The question addressed is which strain along [001] under uniaxial stress gives ZnCr2S4 (spinel) a volume per atom of 18.029 Å³ to within 0.004 Å³. The answer comes from a series of PET-OMat-S calculations in UPET. The available settings are -1.5, -1, -0.5 and 0 %, and runs at any other setting are not possible.

The search begins at −1.5 %, where the calculation gives 17.971 Å³. The latest result is too low. The next setting is taken from the side indicated by the fact that stretching a crystal usually gives it more volume, so the search proceeds to −1 %, where the value is 18.000 Å³.

From the last two points, a linear estimate places the target at roughly −0.50 %. The run at −0.5 %, the closest setting on offer, returns 18.028 Å³. The result is within the tolerance, so the workflow accepts it and stops the search.